Which pressure gives Y2GaInO6 (P-6m2) a lattice parameter c of 11.8923 Å, within 0.0080 Å? Each run is a PBE calculation in VASP 6.6.1. Only the settings 0, 1.5, 3 and 6 GPa are open for runs.

Initial setting 0 GPa gives 11.9747 Å.

The last result is too high, and pressure usually shortens the lattice parameters. The next run therefore uses 3 GPa and gives 11.8894 Å.

This is within the tolerance, so the search ends.

Between the runs, an interpolation puts exactly 11.8923 Å at about 2.90 GPa.